Using r2SCAN+D3(BJ)-ATM in the unnamed plane-wave code, we calculated the volume per atom of one candidate at a time, looking among 13 crystals that contain zirconium for a value of 9.18 Å³ within 0.50 Å³. For every candidate, the mean atomic mass had been known beforehand. The table below gave it.

| candidate | structure | mean atomic mass (u) |
|---|---|---|
| Zr3HfO8 | C222 | 48.35 |
| BaSrZrHfO6 | Pmmm | 59.07 |
| ZrTi2Ta2Si5 | R3m | 68.93 |
| Zr4TiO10 | Immm | 38.18 |
| ZrSi3O8 | Cmmm | 25.29 |
| Zr3Se4S2 | C2/m | 72.63 |
| ZrPd7As2 | I4/mmm | 98.60 |
| ZrHf3Se3S5 | Cm | 85.33 |
| Ba2ZrHfO6 | P4/mmm | 64.04 |
| ZrHf3N4 | Cmmm | 85.34 |
| Lu2Zr2O7 | Fd-3m | 58.58 |
| ZrZnN2 | P3m1 | 46.15 |
| SrZrO3 | I4/mcm | 45.37 |

Among crystals that contain zirconium, earlier results showed that the volume per atom was mostly larger where the mean atomic mass was higher. The search followed this trend.

A first run was made for ZrHf3N4, giving 11.64 Å³.

Being too high, the result led to the choice of Zr3Se4S2, a crystal with a lower mean atomic mass of 72.63 u, which yielded 24.96 Å³.

Against expectation, Zr3Se4S2 took the result further from the target. This showed that more than mean atomic mass was involved, and the search continued. Being too high, the result led to the choice of ZrSi3O8, a crystal with a lower mean atomic mass of 25.29 u, which yielded 8.96 Å³.

The result was within the tolerance of the target, which identified this crystal as the one sought.